I am searching 11 crystals of the Cu3Au type that contain carbon for a density of 5.5 g/cm³, within 0.3 g/cm³, calculating one candidate at a time with PBE in the unnamed plane-wave code.

I list the known mean atomic mass of every candidate here:

\begin{tabular}{lr}
\hline
candidate & mean atomic mass (u) \\
\hline
TaC3 & 54.25 \\
Mo3C & 74.97 \\
B3C & 11.11 \\
SiC3 & 16.03 \\
Ba3C & 106.00 \\
Os3C & 145.68 \\
TiC3 & 20.98 \\
CdC3 & 37.11 \\
Sn3C & 92.04 \\
Si3C & 24.07 \\
Sc3C & 36.72 \\
\hline
\end{tabular}

Among crystals of the Cu3Au type that contain carbon, a higher mean atomic mass has mostly gone with a higher density in earlier results, so I let that guide the choice. First run: Sn3C, with a density of 6.8 g/cm³. Too high. I moved to Mo3C, whose mean atomic mass is lower (74.97 u), and got 9.4 g/cm³. The rule of thumb fails for Mo3C: the result moved away from the target. There is more to it than the mean atomic mass. To bring the value down I chose CdC3, whose mean atomic mass of 37.11 u is lower. Its result is 5.6 g/cm³. CdC3 meets the target with 5.6 g/cm³, after three runs.